Calculations with r2SCAN in the unnamed plane-wave code are performed on one candidate at a time to find which of 14 films that contain selenium has an electron affinity of 4.092 eV, within 0.070 eV. Prior to these calculations, the structures were relaxed with PBEsol. The band gap of each candidate, known from earlier calculations, is listed in the following table.

| candidate | crystal structure | film | band gap (eV) |
|---|---|---|---|
| Mn2TeSe(11-20) | R3m | 8.5 Å | 0.4 |
| Zn5TeSe2S2(010) | Imm2 | 8.0 Å | 2.0 |
| Pb3TeSeS(11-20) | P3m1 | 4.3 Å | 1.8 |
| TaInSe2S2(001) | P2_1/c | 6.3 Å | 1.0 |
| Sn3Te2Se(10-10) | P-3m1 | 15.1 Å | 0.2 |
| Mg5Se2S3(010) | Cm | 4.1 Å | 3.9 |
| PbSe(110) | rock salt | 17.5 Å | 0.9 |
| GaCuSe2(110) | I-42d | 17.7 Å | 1.1 |
| MgZn4Se4S(11-20) | R3m | 8.0 Å | 2.7 |
| HfTiSe4(010) | Pc | 19.4 Å | 0.5 |
| ZnHg4Te4Se(11-20) | R3m | 4.5 Å | 1.7 |
| InCuSe2(11-20) | R3m | 4.1 Å | 1.5 |
| Bi2SeO2(100) | I4/mmm | 7.7 Å | 1.7 |
| Zn4Se3S(11-20) | R3m | 7.9 Å | 2.6 |

In earlier results for films that contain selenium, crystals with a larger band gap were mostly found to have a smaller electron affinity, and this was taken into account in choosing the next candidate.

1. A value of 3.450 eV is found for the first candidate, Zn4Se3S(11-20).
2. To raise the result, a crystal with a smaller band gap is selected: ZnHg4Te4Se(11-20) (1.7 eV). Its calculation yields 3.621 eV.
3. This result is too low, so a crystal with a smaller band gap is taken next: TaInSe2S2(001), with a band gap of 1.0 eV. It gives 4.881 eV.
4. The last two results, joined by a straight line, indicate a band gap of approximately 1.4 eV. The candidate closest to this, InCuSe2(11-20) (1.5 eV), gives 3.883 eV.
5. From a straight line through the last two points, the target is expected near a band gap of 1.4 eV. Among those remaining, GaCuSe2(110) (1.1 eV) is nearest, and its calculation gives 4.132 eV.

This crystal meets the target within the tolerance and is thus the one being looked for.